Calculations with PBEsol in VASP 6.6.1 are used to find the biaxial strain in the (0001) plane at which the volume per atom of W3Mo5N8 (P-6m2) comes to 9.589 Å³, allowing a deviation of 0.020 Å³. The available settings are restricted to -2.25, -1.5, -0.75 and 0 %, and no intermediate values can be computed.

The initial run is made at 0 %. It gives 9.901 Å³. At this stage the result is too high. It is known that stretching a crystal usually gives it more volume, and the search therefore moves to -1.5 %, where the value is 9.690 Å³. A straight line through the last two runs reaches the target at about -2.22 %. The nearest available setting is -2.25 %, which gives 9.586 Å³. The deviation from the target is within the tolerance, and the search ends here.